This entry determines, by PBEsol calculations in VASP, the biaxial strain in the (10-10) plane at which TiNb3CN3 (R3m) attains a mean nearest-neighbour distance of 2.152 Å within 0.002 Å. Only the settings -4.5, -3, -1.5 and 0 % are open to calculation.

Beginning with -4.5 %, I get 2.105 Å. So far the result is too low. It is known that stretching a crystal usually moves its atoms apart. This points me to -1.5 %, and that run gives 2.136 Å.

The linear estimate through the last two points is 0.0 %. Taking the nearest available setting, 0 %, I obtain 2.152 Å. This result lies close enough to 2.152 Å, and the search ends after three runs.